### Finding a crystal with a target mean nearest-neighbour distance among crystals of space group Fm-3m

The question is which of 12 crystals of space group Fm-3m has a mean nearest-neighbour distance of 2.2022 Å, within 0.0300 Å. The mean nearest-neighbour distance was calculated for one candidate at a time, with PBE in CP2K. The mean atomic mass of each candidate is already known and is listed below.

| candidate | mean atomic mass (u) |
|---|---|
| Hf3Sn | 164 |
| KLaSn2O6 | 51 |
| GaFe3 | 59 |
| BaCaHf2O6 | 63 |
| Na2TaNbO6 | 42 |
| Zr3Sn | 98 |
| K2LuAgCl6 | 57 |
| Cs2KSbI6 | 119 |
| K2MgZnF6 | 28 |
| LiPd7 | 94 |
| RbKCa2F6 | 32 |
| Ti3Sn | 66 |

The choice of the next candidate is guided by earlier results for crystals of space group Fm-3m, in which a higher mean atomic mass mostly coincided with a larger mean nearest-neighbour distance.

The calculation for BaCaHf2O6, the first candidate, gives 2.2434 Å. The value is too high. Moving to a lower mean atomic mass, the next candidate was GaFe3, with 59 u, and it gave 2.5142 Å. For GaFe3, the outcome departed from the target instead of approaching it, indicating that the mean atomic mass is only a rough guide. Since the result is above the target, I chose a crystal with a lower mean atomic mass, namely K2MgZnF6 (28 u), which gave 2.2145 Å. K2MgZnF6 meets the target with 2.2145 Å, after three runs.